Which strain along [100] under uniaxial stress gives ZrO2 (P2_1/c) a density of 5.742 g/cm³? A result within 0.007 g/cm³ counts as a hit. Runs are made with rigid-ion Morse in LAMMPS. Settings in between cannot be run. The allowed settings are -1.2, 0, +1.2 and +2.4 %.

The first run is at 0 %. It gives 5.781 g/cm³. So far the result is too high. Since stretching a crystal usually lowers its density, we move to +2.4 %. The result is 5.692 g/cm³. A linear estimate from the last two runs points to about +1.1 %. We take the nearest setting, +1.2 %. The result is 5.737 g/cm³. The value lies within the tolerance. We stop after three runs.